### Finding the pressure at which TaNb4N5 (R-3m) reaches a target density

This section seeks the pressure that brings the density of TaNb4N5 (R-3m) to 9.406 g/cm³, within 0.008 g/cm³. The calculations are done with MACE-MPA-0 in MACE 0.3.16. Within this work, runs are possible at 0, 1.5, 3, 4.5 and 6 GPa and at no other settings.

First, 0 GPa is tried, giving 9.364 g/cm³. It is known that pressure raises the density. With the present value too low, the next run therefore uses 1.5 GPa, which yields 9.406 g/cm³. The tolerance is satisfied at this point, which concludes the search.